At which biaxial strain in the (0001) plane does the volume per atom of Ti2AlW2C3 (P3m1) come to 11.92 Å³, within 0.01 Å³? I answered this with r2SCAN calculations in VASP 6.6.1. The settings are limited to 0, +0.5, +1 and +1.5 %, so any run has to use one of them.

I began with a run at +0.5 % and got 12.00 Å³. The current value is too high. Stretching a crystal usually gives it more volume, so I chose 0 % as the next setting. It gave 11.92 Å³. Since this lies within the tolerance, no further runs were needed. The search took two runs in total.